The question is which of the 10 crystals that contain tin reaches a mean nearest-neighbour distance of 1.870 Å within 0.040 Å. Each candidate gets its own calculation with MACE-MPA-0 in MACE.

Known beforehand is the mean atomic mass of every candidate:

```json
[
  {"candidate": "ZnCdSn2O6", "structure": "Cm", "mean atomic mass (u)": 51.12},
  {"candidate": "HfNbSn2O6", "structure": "Fm-3m", "mean atomic mass (u)": 60.48},
  {"candidate": "Sr3Ti2SnO9", "structure": "P4/mmm", "mean atomic mass (u)": 41.42},
  {"candidate": "Sr2NbSnO6", "structure": "I4/m", "mean atomic mass (u)": 48.29},
  {"candidate": "Fe9AuSn2", "structure": "Cmmm", "mean atomic mass (u)": 78.08},
  {"candidate": "Si2Ge3Sn", "structure": "Cm", "mean atomic mass (u)": 65.46},
  {"candidate": "Sc2CdSnO6", "structure": "P-6m2", "mean atomic mass (u)": 41.70},
  {"candidate": "Sn2SbCl", "structure": "R-3m", "mean atomic mass (u)": 98.66},
  {"candidate": "SnPb", "structure": "CsCl type", "mean atomic mass (u)": 162.95},
  {"candidate": "Zr2SiSnO8", "structure": "I-4m2", "mean atomic mass (u)": 38.10}
]
```

Among crystals that contain tin, those with a higher mean atomic mass mostly have a larger mean nearest-neighbour distance. Earlier results show this. The search uses it.

The first candidate is Fe9AuSn2. Its mean nearest-neighbour distance comes out at 2.672 Å. That is too high. The next candidate has a lower mean atomic mass. It is Zr2SiSnO8, at 38.10 u, and it gives 1.863 Å. This crystal matches the target. The search ends after two runs.